## Finding the strain along [001] under uniaxial stress at which TiO2 (I4_1/amd) has a desired uniaxial stress

The aim was to find the strain along [001] under uniaxial stress at which TiO2 (I4_1/amd) attained a uniaxial stress of 1.79 GPa within 0.20 GPa. Calculations were performed with PBEsol in Quantum ESPRESSO. Only the settings -2.4, -1.2, +1.2 and +2.4 % were available for the calculations.

We started at -2.4 % and obtained -2.70 GPa. The next step followed from the fact that more stretching needs more tensile stress. Given that the value so far was too low, -1.2 % was evaluated and produced -1.29 GPa. A linear estimate from the last two runs placed the target near +1.4 %. The run at +1.2 %, the closest available setting, yielded 1.29 GPa. Since the last change was in the correct direction but too small, we continued to +2.4 % and obtained 2.47 GPa. The search ended without a match. The neighbouring settings +1.2 % and +2.4 % bracketed the target of 1.79 GPa, yet both results were outside the tolerance. +1.2 % came closest, at 1.29 GPa, and a straight line between the two results reached the target at roughly +1.7 %.

For reference, the complete set of runs is tabulated below in the order of execution.

```
strain (%)	uniaxial stress (GPa)
-2.4	-2.70
-1.2	-1.29
1.2	1.29
2.4	2.47
```